### Finding the biaxial strain in the (001) plane that gives LaCuSeO (P4/nmm) a chosen band gap

Our target is a band gap of 1.40 eV for LaCuSeO (P4/nmm), within 0.01 eV. We vary the biaxial strain in the (001) plane and calculate each setting with PBEsol in FLEUR MaX-R8.1. We restrict the search to 0, +1, +2 and +3 %, since these are the only settings at which a run is possible.

At 0 %, our first run yields 1.42 eV.

Our first choice is the setting at one end of the range, and the result is too high. Only one side is left to search. We continue with +1 %, which gives 1.40 eV. The result matches 1.40 eV within the tolerance, which ends the search.